## Density of SnO2 (I4_1/amd) as a function of biaxial strain in the (001) plane

Calculations with revPBE+D3(BJ) in the unnamed plane-wave code are used to find the biaxial strain in the (001) plane that brings the density of SnO2 (I4_1/amd) to 5.845 g/cm³ within 0.009 g/cm³. Calculations are available only at the following settings: -1.2, 0, +1.2 and +2.4 %.

The search begins at 0 %, which gives 5.980 g/cm³. The value so far is too high. Since stretching a crystal usually lowers its density, the next run uses +1.2 %, which gives 5.917 g/cm³.

A linear estimate from the last two runs places the target near +2.6 %. The run is therefore made at +2.4 %, the closest available setting, and gives 5.849 g/cm³. This meets the tolerance, and the search is complete after three runs.